### Among crystals that contain rhenium: which crystal has the formation energy we need

We have 16 crystals that contain rhenium to choose from. We want one with a formation energy of -0.569 eV/atom, give or take 0.030 eV/atom. Each candidate is calculated in turn with PBE+D3(BJ) in GPAW 26.7.0. The mean atomic mass is already known for every candidate. Here it is:

```
candidate          mean atomic mass (u)
Re2WMoTe8 (Pm)                   139.42
Hf2ReWSe8 (Pmm2)                 113.23
ReW3Se7S (P3m1)                  110.22
ReMoS4 (C2/m)                     68.40
ReMo3Se8 (Pmm2)                   92.15
Nb3ReSe4S4 (P3m1)                 75.75
VRe3Se3S5 (P3m1)                  83.90
Re3WSe5S3 (Pm)                   102.79
ReMo3S8 (Pmm2)                    60.88
ReMoP2Br2 (P-6m2)                 83.99
NbV2ReS8 (P3m1)                   53.12
NbReSeS3 (P3m1)                   75.71
ReMo3SeS7 (P3m1)                  64.79
HfReTe2S2 (P3m1)                 114.00
ReWSe4 (Pm)                      114.32
ReSnS4 (P2_1/m)                   72.19
```

Earlier results for crystals that contain rhenium show that those with a higher mean atomic mass mostly have a higher formation energy. We use this to guide the choice. We begin with ReMo3SeS7 and get -0.816 eV/atom. This is too low, so we go to a crystal with a higher mean atomic mass. That is ReMo3Se8, with 92.15 u. Its result is -0.546 eV/atom. Target met: ReMo3Se8 comes out at -0.546 eV/atom. In total we made two runs.